**Na2S (antifluorite): band gap against volume per atom**

We seek the volume per atom at which Na2S (antifluorite) has a band gap of 2.76 eV, to within 0.02 eV. The band gap is calculated with PBEsol+D3(BJ) using the unnamed plane-wave code. Consider only 20.778, 21.643, 22.076, 22.509 and 23 Å³, since runs at any other setting are not possible here.

The first run, at 23 Å³, gives 2.41 eV. The first value is too low, and it was obtained at an end of the range. Only one direction is left. Setting 22.509 Å³ gives 2.48 eV. A straight line through the last two runs reaches the target at about 20.54 Å³. The nearest available setting is 20.778 Å³, which gives 2.76 eV. Since this agrees with the target 2.76 eV within the tolerance, the search stops here.

The following table lists each run in turn, from first to last.

| volume per atom (Å³) | band gap (eV) |
|---|---|
| 23 | 2.41 |
| 22.509 | 2.48 |
| 20.778 | 2.76 |